## A target maximum zone-centre phonon frequency without LO shift among crystals that contain strontium

The aim is a maximum zone-centre phonon frequency without LO shift of 131.8 cm⁻¹, within 20.0 cm⁻¹, among 9 crystals that contain strontium. Each candidate gets its own PBEsol calculation in SIESTA. Earlier calculations already give the mean nearest-neighbour distance of every candidate, listed below.

```
candidate  structure  mean nearest-neighbour distance (Å)
Sr2NbRuO6       I4/m                                 2.11
SrGa2         P6/mmm                                 2.80
SrInBi      P6_3/mmc                                 3.34
SrAgP       P6_3/mmc                                 2.77
Sr2TiO4       I4/mmm                                 2.10
SrLiP       P6_3/mmc                                 2.75
SrCaSn2O6     P4/mmm                                 2.20
SrAg2Se2       P-3m1                                 2.81
BaSrF4          R-3m                                 2.53
```

Previous data on crystals that contain strontium link a larger mean nearest-neighbour distance to a lower maximum zone-centre phonon frequency without LO shift in most cases, and that steers which candidate comes next. First candidate: SrGa2, with a maximum zone-centre phonon frequency without LO shift of 233.8 cm⁻¹. Above target, so the next pick is SrAg2Se2, whose mean nearest-neighbour distance, 2.81 Å, is larger. Result: 172.0 cm⁻¹. With the value too high, SrInBi comes next for its larger mean nearest-neighbour distance of 3.34 Å, and it gives 138.9 cm⁻¹. Found it. This crystal meets the tolerance after three runs.